**Finding the share of Cd replaced by Zn that gives CdTe (zinc blende) a desired Debye temperature**

The question here is at which share of Cd replaced by Zn the Debye temperature of CdTe (zinc blende) reaches 186.10 K, within 3.00 K. Calculations with PBEsol in VASP are used to answer it. Calculations are available only at the following settings: 0, 25, 50, 75 and 100 %.

A first calculation at 25 % yields 174.46 K. This is too low, and from one run alone we cannot tell which way to go. A second run at 75 % gives 202.55 K. The last two runs, joined by a straight line, suggest about 46 %. We therefore try 50 %, the nearest available setting, which gives 186.94 K. This is close enough to 186.10 K to end the search, which took three runs in total.